Out of 9 crystals of space group Pmm2, the search looks for one with a band gap of 2.746 eV ± 0.100 eV. Each candidate is calculated in turn with revTPSS in VASP. The geometries used here were obtained from an earlier relaxation with PBE.

The following table gives the known mean atomic mass for all candidates.

```
candidate   mean atomic mass (u)
ZnCd3Se2S2                  78.1
ZnCd3S4                     66.4
BaPbAsI                    136.6
Sr2TiSnO6                   43.8
Ca2TiSnO6                   34.3
MnFe2Pt                     90.4
Ta2O5                       63.1
InBBiP                      91.4
BaCaTi2O6                   36.9
```

In earlier results for crystals of space group Pmm2, the band gap was mostly smaller when the mean atomic mass was higher. This tendency is used to select among the candidates. The first candidate is MnFe2Pt, with a band gap of 0.000 eV. Too low, so the search moves to a lower mean atomic mass. Ca2TiSnO6, with 34.3 u, gives 2.781 eV. This crystal is the one that was sought, and the search ends here.